The task is to find the pressure that brings the Drude plasma energy of Ti3AlC (Pm-3m) to 3.15 eV, within 0.01 eV. Each run is a PBEsol calculation in VASP. Runs are available only at 0, 2, 4 and 6 GPa.

The starting point is 0 GPa. There the value is 3.11 eV. The first run used an extreme setting. Its value is too low. Only settings on one side remain. The next run uses 4 GPa. It gives 3.18 eV.

A straight line through the last two runs reaches the target at about 2.3 GPa. The nearest available setting is 2 GPa. It gives 3.15 eV. That result is close enough to the target of 3.15 eV. The search stops here.